Target: a density of 3.40 g/cm³, within 0.10 g/cm³. Candidates: 13 crystals that contain antimony. Method: PBE+D3 in Quantum ESPRESSO, one candidate per run. For each candidate, the known mean atomic mass is given below.

\begin{tabular}{lr}
\hline
candidate & mean atomic mass (u) \\
\hline
AlSb (zinc blende) & 74.4 \\
GaAlSb2 (P-4m2) & 85.1 \\
Al4Sb3P (P-43m) & 63.0 \\
GaAlSb2 (P3m1) & 85.1 \\
Ga2SbAs (P3m1) & 84.0 \\
AlSbP2 (R3m) & 52.7 \\
SrCuSb (half-Heusler) & 91.0 \\
CsKAgSbCl6 (F-43m) & 61.4 \\
AlBSbN (P-6m2) & 43.4 \\
CdCuSb (half-Heusler) & 99.2 \\
MgCuSb (half-Heusler) & 69.9 \\
InBSbN (P-6m2) & 65.3 \\
Sb2TeSe2 (R3m) & 105.8 \\
\hline
\end{tabular}

The choice follows a trend from earlier results for crystals that contain antimony: where the mean atomic mass is higher, the density is mostly higher.

The search begins with Ga2SbAs, which gives 5.32 g/cm³. Since the value is too high, we try AlSbP2. Its mean atomic mass of 52.7 u is lower. The result is 3.43 g/cm³. The tolerance is met. The search is complete after two runs.